Which of 12 crystals of three elements has an effective hole mass of 0.784 mₑ, within 0.070 mₑ? The effective hole mass is calculated for one candidate at a time, with PBEsol in Quantum ESPRESSO. The crystal structures had been relaxed with PBE before these calculations. The table lists the candidates with their minimum direct gap. The values come from earlier calculations.

| candidate | structure | minimum direct gap (eV) |
|---|---|---|
| GeSnO4 | Cmmm | 0.6 |
| Al4AsP3 | R3m | 2.1 |
| Y2TiO5 | Cmcm | 3.3 |
| CaCN2 | R-3m | 4.3 |
| YAlO3 | cubic perovskite | 3.4 |
| K2CuAs | Cmcm | 1.1 |
| Al4SbAs3 | Amm2 | 0.7 |
| NbBiO4 | P-4m2 | 1.0 |
| GaInP2 | R3m | 0.5 |
| KBrO3 | R3m | 3.8 |
| Zn4CdS5 | R3m | 1.4 |
| ZrTiO4 | P-42_1m | 2.4 |

Among crystals of three elements, a larger minimum direct gap mostly goes with a larger effective hole mass, according to earlier results. The search made use of this.

The first calculation, for Zn4CdS5, gives 0.493 mₑ. The result is too low. The next crystal, Al4AsP3, has a larger minimum direct gap of 2.1 eV. It yields 0.327 mₑ. For Al4AsP3, the value went the wrong way. So the minimum direct gap alone does not decide the result. The search goes on. Since the value is too low, we choose YAlO3, whose minimum direct gap is larger at 3.4 eV. The result is 0.741 mₑ. This is the crystal that was looked for. No further crystals were checked.